Our aim is to tune the biaxial strain in the (001) plane until the strain normal to the plane of MnS (rock salt) equals −1.07 % within 0.10 %, with every step computed using PBE in VASP 6.6.1. For this question we are restricted to runs at -2.4, -1.2, +1.2 and +2.4 %.

A first calculation at +1.2 % returns −0.58 %.

The result up to this point is too high. It is known that a crystal that is stretched in a plane usually gets thinner across it, so the setting has to be shifted accordingly, and with +2.4 % the calculation gives −1.13 %.

The result is close enough to the target value of −1.07 % to fall within the tolerance, and the search is complete after two runs.

An interpolation between the runs places the setting for exactly −1.07 % at about +2.27 %.